Among 8 sheets that contain selenium, we look for one with a minimum direct gap of 0.95 eV, to within 0.05 eV. Each candidate is calculated in turn with rev-vdW-DF2, using VASP.

From earlier calculations we already know the mean nearest-neighbour distance of every candidate. They are collected here.

```json
[
  {"candidate": "W3Se2S4", "form": "single layer", "mean nearest-neighbour distance (Å)": 2.4416},
  {"candidate": "Ge2BiSbSe5", "form": "turned 180°, Se over a deeper Se", "mean nearest-neighbour distance (Å)": 2.8244},
  {"candidate": "GeSnSe2S2", "form": "2 layers", "mean nearest-neighbour distance (Å)": 2.5359},
  {"candidate": "PbSe", "form": "3 layers", "mean nearest-neighbour distance (Å)": 2.8362},
  {"candidate": "PdSeO3", "form": "single layer", "mean nearest-neighbour distance (Å)": 1.8004},
  {"candidate": "GaIn3Se3S", "form": "2 layers", "mean nearest-neighbour distance (Å)": 2.5610},
  {"candidate": "Sb2TeSe2", "form": "single layer", "mean nearest-neighbour distance (Å)": 2.9224},
  {"candidate": "W2MoSe2S4", "form": "2 layers", "mean nearest-neighbour distance (Å)": 2.4380}
]
```

For sheets that contain selenium, earlier results suggest that where the mean nearest-neighbour distance is larger, the minimum direct gap is mostly smaller. That points us toward the next candidate.

1. The first candidate is PdSeO3, and its minimum direct gap comes out as 1.25 eV.
2. The result exceeds the target. Next comes W3Se2S4, with a larger mean nearest-neighbour distance of 2.4416 Å, and it gives 1.81 eV.
3. With W3Se2S4, the value went the wrong way despite the rule of thumb. Evidently the mean nearest-neighbour distance is not the only factor, and the search goes on. Since the value is too high, we pick a candidate with a larger mean nearest-neighbour distance. That is Sb2TeSe2, at 2.9224 Å, which yields 0.97 eV.

The search is complete after three runs, since this crystal meets the requirement.